A crystal with the chosen minimum direct gap among crystals of space group P4/mmm

The question is which of 10 crystals of space group P4/mmm has a minimum direct gap of 1.573 eV, within 0.100 eV. The minimum direct gap is calculated for one candidate at a time with PBEsol in GPAW. The following table shows the formation energy of the candidates, as obtained in earlier calculations.

<table>
<tr><th>candidate</th><th>formation energy (eV/atom)</th></tr>
<tr><td>KBr2Cl</td><td>−1.094</td></tr>
<tr><td>KBaI2Br</td><td>−1.792</td></tr>
<tr><td>NaBr2Cl</td><td>−0.965</td></tr>
<tr><td>Ba2CeSnO6</td><td>−2.743</td></tr>
<tr><td>K2PtCl4</td><td>−1.394</td></tr>
<tr><td>Ca2TeSe</td><td>−1.814</td></tr>
<tr><td>SrHf2PbO6</td><td>−2.949</td></tr>
<tr><td>CsBe4P3</td><td>−0.393</td></tr>
<tr><td>Rb5PI2</td><td>−0.756</td></tr>
<tr><td>RbBr2Cl</td><td>−1.111</td></tr>
</table>

For crystals of space group P4/mmm, earlier results suggest that a higher formation energy mostly goes with a smaller minimum direct gap, and the choice of candidates follows this.

CsBe4P3 is calculated first and gives 0.767 eV. Since the value is too low, a lower formation energy is needed. RbBr2Cl has −1.111 eV/atom and gives 1.613 eV. This is the crystal that was looked for, so the search ends here.